This entry records the search for a crystal, among 11 crystals of space group C2/m, with a minimum direct gap of 0.7 eV, within 0.1 eV. The minimum direct gap is calculated with LDA in Quantum ESPRESSO, one candidate at a time. All structures used here were previously relaxed with PBEsol.

The values of the mean atomic mass, known beforehand for all candidates, are given in the table below.

| candidate | mean atomic mass (u) |
|---|---|
| TaAlN2O | 50.4 |
| RbTaO3 | 62.9 |
| TaAlO4 | 45.3 |
| GaInO3 | 46.5 |
| Na2AlGaO4 | 25.8 |
| TaInN2O | 68.0 |
| In2Si2O7 | 36.2 |
| Y2ScInN4 | 49.2 |
| CdSnO3 | 55.8 |
| Pb5Te4S | 157.8 |
| CaV2O6 | 26.4 |

The search is guided by earlier results for crystals of space group C2/m: in these, a higher mean atomic mass is mostly accompanied by a smaller minimum direct gap.

1. Calculated first, TaAlO4 gives a minimum direct gap of 4.4 eV.
2. That is too high, so the next candidate has a higher mean atomic mass: Pb5Te4S, at 157.8 u. It gives 0.5 eV.
3. Too low. The search turns to TaInN2O, whose mean atomic mass of 68.0 u is lower, and finds 0.7 eV.

At 0.7 eV, the result for TaInN2O meets the target, and the search concludes after three runs.